Candidate selection for a required minimum optical phonon frequency among crystals of space group Cc that contain sulfur

Which of 8 crystals of space group Cc that contain sulfur has a minimum optical phonon frequency of 67.55 cm⁻¹, within 2.00 cm⁻¹? Candidates are calculated one by one, using PBEsol in the unnamed plane-wave code. The table below lists the mean nearest-neighbour distance of every candidate, as obtained in earlier calculations.

| candidate | mean nearest-neighbour distance (Å) |
|---|---|
| Ga2TeSeS | 2.38 |
| Ca2MgS3 | 2.53 |
| MgAg2SnTe3S | 2.58 |
| Ga2S3 | 2.25 |
| Al2S3 | 2.23 |
| Al2TeSeS | 2.37 |
| In2S3 | 2.46 |
| Ag2HgSnTe3S | 2.60 |

Earlier results for crystals of space group Cc that contain sulfur show that those with a larger mean nearest-neighbour distance mostly have a lower minimum optical phonon frequency. This guides the choice of candidates. The first candidate is In2S3, with a minimum optical phonon frequency of 46.94 cm⁻¹. The value falls short of the target. We therefore moved to Ga2S3, whose mean nearest-neighbour distance is smaller at 2.25 Å, and obtained 67.86 cm⁻¹. That matches the target of 67.55 cm⁻¹, so this is the crystal being looked for.